### Adjusting the biaxial strain in the (001) plane to reach a required in-plane stress of Pt2SiGe (Pmc2_1)

The question is at which biaxial strain in the (001) plane the in-plane stress of Pt2SiGe (Pmc2_1) reaches 2.45 GPa, within 0.30 GPa. This is answered by calculations with PET-OMat-S in UPET. Calculations can be carried out at -2, -1, +1 and +2 % only.

At +1 %, a value of 1.37 GPa is obtained. The value so far is too low. Since more stretching needs more tensile stress, the next run uses +2 %, which gives 2.53 GPa. The target of 2.45 GPa is thus met within tolerance, and the search stops here.